### Picking one of the films with (001) faces that contain oxygen to match an electron affinity

The aim is to find, among 8 films with (001) faces that contain oxygen, one with an electron affinity of 5.90 eV (tolerance 0.20 eV). Each candidate is calculated in turn with r2SCAN in the unnamed plane-wave code. Before these calculations, all crystal structures were relaxed with PBE. The band gap of each candidate is known from earlier calculations:

| candidate | crystal structure | film | band gap (eV) |
|---|---|---|---|
| ZnSnO3(001) | C2/m | 15.3 Å | 2.1 |
| HfO2(001) | P2_1/c | 10.6 Å | 4.7 |
| VO2(001) | rutile | 4.3 Å | 0.2 |
| SrMgO2(001) | Pnma | 5.7 Å | 3.4 |
| Mg2ZnO3(001) | Immm | 4.5 Å | 0.9 |
| MgGeO3(001) | C2/m | 5.7 Å | 2.3 |
| YTaO4(001) | P2_1 | 16.1 Å | 3.0 |
| GaInO3(001) | C2/m | 17.9 Å | 0.9 |

In films with (001) faces that contain oxygen, the band gap and electron affinity have mostly moved in opposite directions in earlier results: a larger band gap, a smaller electron affinity. That is used to pick the next candidate.

HfO2(001) first: 2.74 eV. That is below target. Next is MgGeO3(001), with a smaller band gap of 2.3 eV. Result: 4.66 eV. Too low. Moving to a smaller band gap, I ran GaInO3(001) (band gap 0.9 eV) and got 5.83 eV. That is close enough to 5.90 eV to be within the tolerance, so this crystal is the one sought.